At which strain along [1-100] under uniaxial stress does Li3N (P6_3/mmc) reach a uniaxial stress of -2.4 GPa, within 0.4 GPa? I worked this out with PET-MAD-S 1.6+D3(BJ) calculations in UPET 0.3.1. Runs are possible at -3, -1.5, +1.5 and +3 % and at no setting in between.

Starting at +1.5 %, the calculation gave 1.7 GPa. With the current value too high, and given that more stretching needs more tensile stress, the sensible next step was -1.5 %. It produced -2.5 GPa.

This lands close enough to the target of -2.4 GPa, and the search ended after two runs. Exactly -2.4 GPa should lie at about -1.43 %, interpolating between the runs.